**Search over share of C replaced by P for a set lattice parameter a of TiTa3C3 (R3m)**

Question: at which share of C replaced by P does the lattice parameter a of TiTa3C3 (R3m) reach 3.0729 Å, within 0.0010 Å? Calculations with LDA in the unnamed plane-wave code are used to find out. The available settings are 0, 4.76, 8.33 and 16.67 %, and no others can be run.

First run at 16.67 %: 3.0987 Å.

With the first run at the end of the range and the result too high, the search can only go one way. 8.33 % comes next and gives 3.0984 Å.

Continuing past the last setting, 0 % is tried and yields 3.0724 Å.

Target reached, and the search ends after three runs.